Among 13 single layers that contain tellurium, one with an electron affinity of 4.19 eV, within 0.06 eV, is sought. Calculations use PBEsol in GPAW, one candidate per run. For each candidate, the band gap is available from earlier calculations. The values are as follows.

| candidate | band gap (eV) |
|---|---|
| W3Te4S2 | 1.32 |
| Zr3TeS5 | 0.64 |
| Al3GaTe4 | 1.38 |
| Bi4Sb2Te6S3 | 0.70 |
| Al6TeSe3S2 | 1.94 |
| PbPTe3 | 1.00 |
| In2Te5 | 1.07 |
| In2Sb4Te3Se6 | 0.28 |
| CdMoTeO6 | 3.23 |
| BiSbTeS2 | 1.12 |
| Sb2As2Te3S3 | 0.25 |
| Hf4TeSe3S4 | 0.36 |
| Ge2Bi2Te5 | 0.85 |

The choice is guided by earlier results for single layers that contain tellurium: where the band gap is larger, the electron affinity is mostly smaller.

In2Te5 is calculated first and gives 3.91 eV. To raise the value, Zr3TeS5 (band gap 0.64 eV, so smaller) is tried: 5.19 eV. The last two results, joined by a straight line, point to a band gap of about 0.98 eV. Next is PbPTe3 (1.00 eV): 4.06 eV. A straight line through the last two results puts the target at a band gap of about 0.96 eV. Closest among those left is Ge2Bi2Te5 (0.85 eV), which gives 4.17 eV. This is close enough to 4.19 eV. The crystal sought has been found after four runs.